## Using share of Si replaced by Ge to steer SiO2 (P4_12_12) toward a chosen band gap

Target: a band gap of 3.8 eV for SiO2 (P4_12_12), with a tolerance of 0.1 eV. The setting to vary is the share of Si replaced by Ge, and the calculations use PBE+D3 in SIESTA. The geometries were taken from an earlier relaxation with PBEsol. The settings available for the runs are 0, 25, 50, 75 and 100 %, and no others.

The search opens with a run at 25 %, which gives 4.8 eV.

Too high so far. To learn which way to move, we add a run at 50 %, which gives 4.4 eV.

We keep going in the same direction, to 100 %, since the last step did not go far enough. The result is 3.4 eV.

From the last two runs, a linear estimate points to 80 %. Rounding to the nearest available setting, we run at 75 % and obtain 3.8 eV.

The value lies within the tolerance of the target, so no further runs are needed.